Of 15 crystals that contain iron, I want the one whose Debye temperature is 378 K, within 10 K. Calculations with LDA in VASP 6.6.1 are done for one candidate at a time. Earlier calculations already give the mean nearest-neighbour distance for every candidate. These values are collected in the following table.

```
candidate	mean nearest-neighbour distance (Å)
Fe3Ag (Cu3Au type)	2.569
HfTi2Fe (P4/mmm)	2.618
Fe3Au (Cu3Au type)	2.588
CaMgFeH6 (F-43m)	1.733
Fe2CoNi (P4/mmm)	2.398
BaLaFe2O6 (Fm-3m)	2.066
VFe (CsCl type)	2.433
FeCo (CsCl type)	2.393
Fe2Ni (I4/mmm)	2.399
FeCoNiPt (P4mm)	2.472
MnFe2 (CdI2 type)	2.396
FeCoRuSi (F-43m)	2.452
FeAs2 (Pnnm)	2.314
MnFe (P4/mmm)	2.402
FeNi3 (Cu3Au type)	2.439
```

For crystals that contain iron, those whose mean nearest-neighbour distance is larger have mostly had a Debye temperature that is lower, according to earlier results. That guides which candidate comes next.

First candidate: FeNi3, with a Debye temperature of 536 K. Above target. The next choice is HfTi2Fe, with a larger mean nearest-neighbour distance of 2.618 Å, giving 343 K. A linear estimate from the last two results gives a mean nearest-neighbour distance of about 2.586 Å. The closest remaining candidate is Fe3Au (2.588 Å). Its result is 376 K. That matches the target of 378 K, and the search stops after three runs.